Search over share of Ti replaced by Ta for a target heat capacity at 300 K in TiB2 (P6/mmm)

Calculations with PBEsol in VASP 6.6.1 were used to establish at which share of Ti replaced by Ta the heat capacity at 300 K of TiB2 (P6/mmm) comes to 15.3 J/(K·mol of atoms), with a tolerance of 0.1 J/(K·mol of atoms). Calculations are available only at 0, 33.3, 66.7 and 100 %.

At 100 %, the first calculation yielded 16.8 J/(K·mol of atoms). A value that was too high was obtained with the first run, which used an extreme setting. Settings on one side only are left to be tried. 66.7 % was run next and yielded 15.9 J/(K·mol of atoms).

From a straight line through the last two points, the target is expected at approximately 45 %, so the nearest available setting, 33.3 %, was used next, giving 15.3 J/(K·mol of atoms). With this result inside the tolerance, the search was concluded after three runs.

The runs are summarised below in chronological order.

```
share replaced (%)  isobaric heat capacity at 300 K (J/(K·mol of atoms))
100                                                                 16.8
66.7                                                                15.9
33.3                                                                15.3
```